Picking a crystal by its formation energy among crystals that contain scandium

The task: find, among 13 crystals that contain scandium, a crystal whose formation energy is -0.980 eV/atom within 0.070 eV/atom. We run PET-OMat-S in UPET, one candidate at a time.

The mean atomic mass of each candidate is already known and listed here.

| candidate | structure | mean atomic mass (u) |
|---|---|---|
| Sc2Nb2AgAu | P1 | 96.8 |
| ScMn6Ge2Sn4 | P6/mmm | 76.5 |
| ScGa2In3N6 | Cm | 51.1 |
| ScInN2 | R3m | 46.9 |
| NaY2ScS4 | C2/m | 46.7 |
| CaYScTe2Se2 | P2/m | 83.9 |
| YSc4N5 | I4/m | 33.9 |
| Y6ScAlN8 | C2/m | 44.8 |
| NaSc3HgSb3As | R3m | 88.7 |
| Sc3AlN4 | P2_1/m | 27.2 |
| Y6ScInN8 | C2/m | 50.3 |
| ScAlIn2N4 | R3m | 44.7 |
| YSc2In3N6 | C2 | 50.6 |

Earlier results for crystals that contain scandium show that those with a higher mean atomic mass mostly have a higher formation energy. We use this to choose the next candidate. For CaYScTe2Se2, the first candidate, the formation energy is -1.620 eV/atom. Since that is too low, we choose Sc2Nb2AgAu, with a higher mean atomic mass of 96.8 u, and obtain -0.126 eV/atom. A linear estimate through the last two points suggests a mean atomic mass near 89.4 u. NaSc3HgSb3As, with 88.7 u, is the nearest candidate left, and it gives -0.350 eV/atom. Look at the interval first. The rule and the results put the wanted mean atomic mass between 83.9 u and 88.7 u. Then look at what is still untried: none of it lands in that interval. That leaves NaSc3HgSb3As as the closest result, at -0.350 eV/atom, after three runs.